Suppose we want a crystal with a refractive index of 2.35, give or take 0.05, among 14 crystals of three elements. We calculate the refractive index of the candidates one by one with PBE, using Quantum ESPRESSO. The structures themselves come from an earlier relaxation with PBEsol, not from the method used for the properties. We begin with what earlier calculations tell us: the minimum direct gap of every candidate, shown in the table below.

<table>
<tr><th>candidate</th><th>structure</th><th>minimum direct gap (eV)</th></tr>
<tr><td>KNbO3</td><td>Amm2</td><td>2.826</td></tr>
<tr><td>NbCu3Se4</td><td>P-43m</td><td>1.810</td></tr>
<tr><td>SrHfO3</td><td>P4mm</td><td>4.133</td></tr>
<tr><td>Sr3PCl3</td><td>Pm-3m</td><td>1.581</td></tr>
<tr><td>AlAgO2</td><td>P6_3/mmc</td><td>2.707</td></tr>
<tr><td>SrTiO3</td><td>cubic perovskite</td><td>2.246</td></tr>
<tr><td>GaCuO2</td><td>P6_3/mmc</td><td>1.738</td></tr>
<tr><td>RbCdF3</td><td>cubic perovskite</td><td>4.742</td></tr>
<tr><td>Ag2SiF6</td><td>Fm-3m</td><td>2.761</td></tr>
<tr><td>AlBO3</td><td>R-3c</td><td>6.037</td></tr>
<tr><td>K2SiF6</td><td>Fm-3m</td><td>7.603</td></tr>
<tr><td>PbTiO3</td><td>Amm2</td><td>2.320</td></tr>
<tr><td>Sc2InN3</td><td>P-3m1</td><td>2.113</td></tr>
<tr><td>AlBN2</td><td>P-4m2</td><td>3.090</td></tr>
</table>

A useful guide here comes from earlier results for crystals of three elements. In these, a larger minimum direct gap is mostly found together with a lower refractive index, and we chose candidates accordingly.

First we calculate Sc2InN3, which gives 3.06. We need to bring the value down, so the next crystal should have a larger minimum direct gap. We pick RbCdF3 (4.742 eV) and get 1.56. Drawing a straight line through the last two results, we expect the target near a minimum direct gap of 3.357 eV. The closest remaining candidate is AlBN2 (3.090 eV), which yields 2.19. The last two results define a straight line, which meets the target at a minimum direct gap of about 2.670 eV. Of the remaining candidates, AlAgO2 with 2.707 eV is nearest to this, and it gives 2.42. From a linear estimate based on the last two results, a minimum direct gap of about 2.824 eV should reach the target. The best match left is KNbO3, at 2.826 eV, which gives 2.34. That matches the target of 2.35, and so this crystal is the one sought. The search took five runs in total.